A search was undertaken among 11 crystals that contain antimony for a mean nearest-neighbour distance of 2.8620 Å, within 0.0200 Å. Candidates are treated individually, with PBEsol in the unnamed code. The search can draw on the mean atomic mass, which is known for each candidate and listed below.

```
candidate,mean atomic mass (u)
In5Sb2P3 (Imm2),91
AlIn2SbAs2 (Cm),88
Al2GaSb2P (I-4m2),66
AlB2SbAs2 (P3m1),53
GaAuSb (P4/nmm),129
Ni4CuSn2Sb (I4/mmm),82
In4SbP3 (Cm),84
AlGa2InSb3As (Pm),90
LaPtSb (P-6m2),152
Al2GaBSbAs5 (R3m),63
TaSbO5 (P1),55
```

Earlier results for crystals that contain antimony show that those with a higher mean atomic mass mostly have a larger mean nearest-neighbour distance, and this guides the choice of candidates.

The search started from In5Sb2P3, for which the calculated mean nearest-neighbour distance is 2.5949 Å. Since the value falls short of the target, the next candidate was chosen with a higher mean atomic mass. This is GaAuSb, at 129 u, and the result was 2.6575 Å. The result lies below the target. Accordingly, LaPtSb was selected, whose mean atomic mass of 152 u is higher. Its calculation yielded 2.8627 Å. As this agrees with the target of 2.8620 Å, the crystal in question is the one sought, found after three runs.